At what share of Te replaced by S does the lattice parameter b of Zn4Te3Se (R3m) come to 3.907 Å, within a tolerance of 0.020 Å? This is settled by calculations at the PBE level in GPAW. Calculations are, however, available only at 0, 16.7, 50, 83.3 and 100 %, so the answer must be drawn from these settings alone.

The calculation at 16.7 % returns 4.227 Å. The result lies above the target, but one run cannot indicate the direction to move. A second run at 83.3 % gives 3.966 Å.

A straight line through the last two runs reaches the target at about 98 %. The nearest available setting is 100 %, which gives 3.898 Å. The result lies within the tolerance, so no further runs are needed.